Goal: find the thickness of a film with (110) faces at which ZnS (zinc blende) has a band gap of 3.994 eV, give or take 0.020 eV. Method: HSE06 in VASP. The geometries used here were relaxed with PBEsol first. The settings we could run are 3.8, 7.6, 11.4 and 15.2 Å. Nothing in between was computed.

Starting at 11.4 Å gives 3.644 eV.

The value is below the target, but one run says nothing about the slope. A second run at 3.8 Å gives 3.988 eV. Close enough to the target of 3.994 eV. Done after two runs.